Target: shear modulus of 42.96 GPa for GaP (zinc blende), within 0.60 GPa. Setting to vary: share of P replaced by As. Calculations with PBE in VASP 6.6.1. The available settings are 0, 25, 50, 75 and 100 %. Nothing in between can be run.

Run 1, at 50 %, gives 45.64 GPa. Too high. Probe at 25 % to find the direction. It gives 48.43 GPa. By a straight line through the last two points, the target lies at about 74 %. The run at 75 %, the closest setting available, gives 43.14 GPa. Close enough to 42.96 GPa. Search done after three runs.

Full list of runs, in sequence:

| share replaced (%) | shear modulus (GPa) |
|---|---|
| 50 | 45.64 |
| 25 | 48.43 |
| 75 | 43.14 |